# The volume per atom of crystals that contain tin and a search for a chosen value

The question here was which of the 9 crystals that contain tin reaches a volume per atom of 30.840 Å³ to within 0.600 Å³. I used r2SCAN0 in the unnamed plane-wave code and calculated the candidates one after the other. I started from the known mean atomic mass of the candidates, listed below.

\begin{tabular}{lr}
\hline
candidate & mean atomic mass (u) \\
\hline
ZnCu2SnSe3S (Cm) & 73 \\
HfSnO4 (I4\_1md) & 60 \\
SnO2 (rutile) & 50 \\
TiSnO4 (I4\_1md) & 38 \\
ZnAg2SnSe3S (Cm) & 84 \\
Cs2Sn2O3 (R-3m) & 79 \\
ZnCuAgSnS4 (I-4) & 60 \\
GeSn4Te5 (R-3m) & 119 \\
ZnAu2SnSe3S (Cm) & 106 \\
\hline
\end{tabular}

I chose the next candidate based on earlier results for crystals that contain tin, where a higher mean atomic mass usually comes with a larger volume per atom.

The search started with ZnCuAgSnS4, whose volume per atom turned out to be 21.317 Å³. The value was too low. I therefore picked ZnAg2SnSe3S, with a higher mean atomic mass of 84 u, and got 25.288 Å³. A straight line through the last two results puts the target at a mean atomic mass of about 118 u. Of the candidates left, GeSn4Te5 (119 u) comes nearest, and it gave 30.842 Å³. So this is the crystal I was searching for, and I stopped at this point.